We look for the biaxial strain in the (0001) plane that brings the effective hole mass of WMoS4 (P-6m2) to 0.594 mₑ, with a tolerance of 0.010 mₑ. Each run uses PBE+D3(BJ) in VASP. Only the settings -2.4, -1.2, 0, +1.2 and +2.4 % are available for runs.

Run one uses 0 % and returns 0.674 mₑ.

That is too high, and one run does not show which way to go, so the second run uses +2.4 %. It gives 0.591 mₑ. With this result the search is complete.